### Finding the pressure at which Sn2Te6C (C222) reaches a target volume per atom

Target: a volume per atom of 40.473 Å³ for Sn2Te6C (C222), with a tolerance of 0.300 Å³. We vary the pressure and calculate each case with PBE in VASP. Only 0, 1, 2 and 3 GPa are possible settings for a run here.

The first run, at 0 GPa, gives 44.823 Å³.

We are too high at the moment. We know that pressure lowers the volume per atom. That points to 1 GPa, which gives 42.411 Å³.

A linear estimate through the last two runs points to about 1.8 GPa. We run the nearest setting, 2 GPa, and obtain 40.575 Å³.

The result matches 40.473 Å³ within the tolerance, which ends the search after three runs.